Task: find the biaxial strain in the (001) plane at which the minimum direct gap of AlP (zinc blende) reaches 3.161 eV, within 0.020 eV. We answer this with PBEsol calculations in GPAW. You can run the calculation at -1, 0, +1 and +2 %, but at no other setting.

We start at +1 %. The result is 2.981 eV. The value is too low. We do not yet know the direction. A second run at -1 % gives 3.171 eV.

This lies within the tolerance. The search took two runs. Between the runs, interpolation gives exactly 3.161 eV at about -0.89 %.